For Al8Ga2Sb5AsP4 (C2), the biaxial strain in the (001) plane is varied until the mean nearest-neighbour distance comes within 0.0010 Å of 2.4940 Å. All runs use PBEsol in VASP. Calculations can be run at -1, 0, +1 and +2 % and at no other settings.

First run: 2.4861 Å at +1 %.

The last result was too low. The choice of the next setting follows from the fact that stretching a crystal usually moves its atoms apart. That setting is +2 %. It yields 2.4943 Å. That is within the allowed distance from 2.4940 Å. The search is complete.